For Mg3ZnO4 (Pm-3m), we vary the biaxial strain in the (001) plane until the band gap matches 3.87 eV within 0.01 eV. All runs use HSE06@PBE in GPAW. All calculations use structures that we first relax with PBE. The available settings are limited to -1, 0, +1 and +2 %.

Our starting point is +2 %, with a result of 3.74 eV. Because the first run already sits at the end of the available range and its result is too low, the search continues on the one remaining side with +1 %, which yields 3.87 eV. This lies within the tolerance of the target, and the search ends here.